## Search for a target density among crystals of space group P-6m2

The question considered is which of 9 crystals of space group P-6m2 reaches a density of 5.97 g/cm³, with a tolerance of 0.20 g/cm³. The density is computed candidate by candidate, with LDA in VASP 6.6.1.

The mean atomic mass of each candidate is already known and is listed below.

```
candidate	mean atomic mass (u)
Ga2CdSnO6	47
SrMg4Ti	39
CdHgPF	91
Sr2IBr3	90
TiWSe2S2	76
Hf3Ga3In2	122
BaSrPt2As2	127
Hf2Be2AlSb	87
B4SbN3	26
```

Among crystals of space group P-6m2, a higher mean atomic mass has mostly gone with a higher density in earlier results, and the search uses this as a guide.

The search starts with Hf3Ga3In2, which gives 10.53 g/cm³. The value is above the target. Next comes a crystal with a lower mean atomic mass: TiWSe2S2, at 76 u. Its result is 6.72 g/cm³. As the result exceeds the target, the next candidate should have a lower mean atomic mass. Ga2CdSnO6, with 47 u, yields 6.30 g/cm³. To bring the result down, a crystal with a lower mean atomic mass is chosen, namely SrMg4Ti at 39 u, and it yields 2.54 g/cm³. The search closes here without a result. According to the results collected and the rule used to guide the search, a crystal meeting the aim would have a mean atomic mass from 39 u to 47 u, and no untried candidate lies in this range. The closest approach, 6.30 g/cm³, belongs to Ga2CdSnO6.